Controlling the mean nearest-neighbour distance of Ta2Al3C4 (P6_3/mmc) with the strain along [1-100] under uniaxial stress

For Ta2Al3C4 (P6_3/mmc), we look for the strain along [1-100] under uniaxial stress that brings the mean nearest-neighbour distance to 2.056 Å, allowing a tolerance of 0.001 Å. Each run is an r2SCAN calculation in VASP. We are restricted here to a fixed set of settings, namely -1, 0, +1 and +2 %.

The first run, at 0 %, gives 2.051 Å.

We know that stretching a crystal usually moves its atoms apart. With the current value too low, this points to +2 % as the next setting, and the run there gives 2.056 Å.

Since this falls within the tolerance, the search ends after two runs.